The biaxial strain in the (001) plane is adjusted until the volume per atom of Ti2Cd (I4/mmm) lies within 0.02 Å³ of 17.92 Å³. Each run uses vdW-DF-C09 as implemented in SIESTA. Runs could be carried out at -0.8, 0, +0.8 and +1.6 % and at no other setting.

A first calculation is made at 0 %. It yields 17.67 Å³.

It is known that stretching a crystal usually gives it more volume. With the current value too low, this fixes the side on which the next setting lies. The run at +1.6 % gave 17.91 Å³. With this result, the target of 17.92 Å³ is met within the tolerance. The search is complete.